Biaxial strain in the (100) plane and the in-plane stress of ZnAlInTe2S2 (C2)

The task is to find the biaxial strain in the (100) plane at which the in-plane stress of ZnAlInTe2S2 (C2) reaches -0.73 GPa, within 0.10 GPa. r2SCAN calculations in GPAW provide the answer. We can run calculations only at -1.6, -0.8, +0.8 and +1.6 %.

Starting at +1.6 %, the result is 0.82 GPa. The current result is too high, and more stretching needs more tensile stress. The search therefore tries +0.8 % next and obtains 0.42 GPa. The linear estimate from the last two runs puts the target near -1.50 %. We run the closest setting, -1.6 %, and get -0.94 GPa. Since the results at -1.6 % and +0.8 % bracket the target, we try -0.8 %, which lies in between, and get -0.45 GPa. The available settings do not include one that hits the target. Settings -1.6 % and -0.8 % are adjacent and their results enclose -0.73 GPa, but both miss the tolerance. Setting -1.6 % gives the closer value, -0.94 GPa. A straight line through the two results crosses the target at about -1.26 %.

The following table collects all runs from this study in the order they were carried out.

| strain (%) | in-plane stress (GPa) |
|---|---|
| 1.6 | 0.82 |
| 0.8 | 0.42 |
| -1.6 | -0.94 |
| -0.8 | -0.45 |